Finding the biaxial strain in the (001) plane that gives MnSO4 (Cmcm) a chosen maximum zone-centre phonon frequency without LO shift

Goal: a maximum zone-centre phonon frequency without LO shift of 1210.17 cm⁻¹ for MnSO4 (Cmcm), within 1.00 cm⁻¹, by choosing the biaxial strain in the (001) plane. Method: PBEsol, run in the unnamed code. Runs are available only at -3.6, -2.4, -1.2 and 0 %.

The first run, at 0 %, gives 1195.56 cm⁻¹. The search starts at the edge of the range of settings. That first value is already too low. So every remaining candidate lies on one side. Next comes -2.4 %. The result is 1209.96 cm⁻¹. The result is close enough to 1210.17 cm⁻¹. The search is complete after two runs.